At which biaxial strain in the (010) plane does the strain normal to the plane of Al4Ga4PN7 (Cm) reach -1.1 %, within 0.1 %? We answer this with PBEsol calculations in VASP. Settings available for runs: -2.4, -1.2, +1.2 and +2.4 %. Intermediate values are not covered.

Starting at +1.2 %, the result is -0.7 %. The value so far is too high. Since a crystal that is stretched in a plane usually gets thinner across it, the next setting is +2.4 %, which gives -1.4 %. No setting reaches the target. +1.2 % and +2.4 % are neighbouring settings whose results bracket -1.1 %, but neither lies within the tolerance. The closer one is +2.4 %, with -1.4 %. A straight line between the two results reaches the target at about +1.9 %.